Volume per atom among crystals that contain molybdenum

Goal: find, among 12 crystals that contain molybdenum, a crystal whose volume per atom is within 0.200 Å³ of 14.361 Å³. The volume per atom of each candidate is calculated separately with HSEsol in the unnamed code.

The mean atomic mass of each candidate is known in advance:

| candidate | structure | mean atomic mass (u) |
|---|---|---|
| TiV2MoN4 | P3m1 | 37.7 |
| Mo6Si2Ge | P-62m | 78.3 |
| TiMoN | Imma | 52.6 |
| TiRu2MoN4 | P3m1 | 50.2 |
| Mo2C | CdI2 type | 68.0 |
| RuMo2 | I4/mmm | 97.7 |
| MoP | NiAs type | 63.5 |
| HfTaMoC3 | Imm2 | 81.9 |
| Ti6TaCu4Mo | I4/mmm | 68.2 |
| MoB | I4_1/amd | 53.4 |
| RuMo | Pmma | 98.5 |
| Ti3Cu2Mo | P4/mmm | 61.1 |

For crystals that contain molybdenum, earlier results indicate that the volume per atom is mostly larger where the mean atomic mass is higher. The choice of candidates follows this trend.

We start with TiMoN: 11.533 Å³.

That is too low, so a crystal with a higher mean atomic mass comes next: Mo6Si2Ge, with a mean atomic mass of 78.3 u. It gives 14.350 Å³.

The target of 14.361 Å³ is reached with Mo6Si2Ge, at 14.350 Å³, after two runs.